Identifying a crystal with a prescribed band gap among crystals of four elements

We searched among 11 crystals of four elements for one with a band gap of 2.178 eV, within 0.100 eV, calculating the band gap with LAK in VASP 6.6.1 for one candidate at a time. The crystal structures used in these calculations had been relaxed beforehand with r2SCAN. For all candidates, the mean atomic mass is available in advance and is summarized below.

| candidate | mean atomic mass (u) |
|---|---|
| ZrZnAl2N4 (Pm) | 33.32 |
| ZrAl2PbO6 (I-42m) | 44.84 |
| MgZrInC (P-6m2) | 60.59 |
| NaHSO4 (P2_1/c) | 17.15 |
| Mg2ZnCdSe4 (P4/mmm) | 67.79 |
| LaSc2BiO6 (P4/mmm) | 53.38 |
| Na2HgSiO4 (C222_1) | 42.33 |
| Ti3TaNb2C6 (P2/m) | 48.54 |
| Sr3HfTiO7 (I4mm) | 50.10 |
| Li2Mn3GaO8 (R-3m) | 26.89 |
| SiGeSn2O8 (Imm2) | 38.84 |

Earlier results for crystals of four elements link a higher mean atomic mass to a smaller band gap in most cases, and this tendency served as a guide in choosing among them.

1. For the first candidate, Mg2ZnCdSe4, we obtain a band gap of 0.000 eV.
2. The value falls short of the target, and we therefore selected Sr3HfTiO7, whose mean atomic mass of 50.10 u is lower. Its calculation gives 2.425 eV.
3. A straight line through the last two results puts the target at a mean atomic mass of about 51.90 u. Of those left, LaSc2BiO6 comes nearest (53.38 u), and it gives 2.244 eV.

This crystal is therefore the one sought, and the search ended after three runs.